# Finding the strain along [100] under uniaxial stress at which Fe3NiPdPt (Amm2) reaches a target uniaxial stress

At which strain along [100] under uniaxial stress does the uniaxial stress of Fe3NiPdPt (Amm2) reach 1.16 GPa, within 0.20 GPa? Calculations with SevenNet-0 in SevenNet 0.13.0 answer this. Calculations can be done at -1.6, -0.8, +0.8 and +1.6 % and at no other setting.

At -1.6 %, the first run gives -2.69 GPa. It is known that more stretching needs more tensile stress. With the current value too low, the search continues at -0.8 %, which yields -1.27 GPa. The last two runs, joined by a straight line, point to about +0.57 %. At +0.8 %, the nearest setting available, the result is 1.15 GPa. This agrees with 1.16 GPa to within the tolerance, and the search is complete.

For reference, the runs are listed below in the sequence in which they were performed.

| strain (%) | uniaxial stress (GPa) |
|---|---|
| -1.6 | -2.69 |
| -0.8 | -1.27 |
| 0.8 | 1.15 |